# Search among crystals that contain calcium for a given elastic constant C11

A crystal with an elastic constant C11 of 339 GPa (tolerance 9 GPa) is sought among 11 crystals that contain calcium. Each candidate is calculated in turn, using PBEsol in the unnamed plane-wave code.

For reference, the formation energy of each candidate, known from previous calculations, is tabulated here.

| candidate | structure | formation energy (eV/atom) |
|---|---|---|
| CaRu4Sn6 | I-42m | -0.29 |
| CaGeO3 | cubic perovskite | -2.29 |
| Ca2AsH | P4/mmm | -0.92 |
| SrCaO2 | P4/mmm | -2.88 |
| CaZn3Ga | I4mm | -0.30 |
| Ca3NbO4 | Pm-3m | -2.55 |
| CaPd5 | P6/mmm | -0.34 |
| CaGe3Se2S2 | P4/mmm | -0.68 |
| Ca3La3CdPb | R-3m | -0.22 |
| CaCoNiGe2 | I-4m2 | -0.54 |
| SrCaRu2O6 | P4/mmm | -1.80 |

Previous results show that, for crystals that contain calcium, the formation energies and elastic constants C11 mostly move in opposite directions: a higher formation energy goes with a lower elastic constant C11. The choice was made accordingly. First run, CaGe3Se2S2: elastic constant C11 166 GPa. The value falls short of the target. A lower formation energy is chosen, that of CaGeO3 (-2.29 eV/atom), giving 342 GPa. This result meets the target of 339 GPa, so the crystal sought has been found, after two runs.